At which strain along [111] under uniaxial stress does the uniaxial stress of Fe4Co3Ni (Im-3m) reach −4.16 GPa, within 0.70 GPa? This is determined by calculations with MEAM in LAMMPS 22 Jul 2025. Calculations can be carried out at -2, -1, +1 and +2 % and at no other settings.

The first run is made at +2 %. Result: 6.57 GPa. Result so far: too high. It is known that more stretching needs more tensile stress. Accordingly, −1 % was run next and gave −3.82 GPa. This is within the tolerance, and the search ends.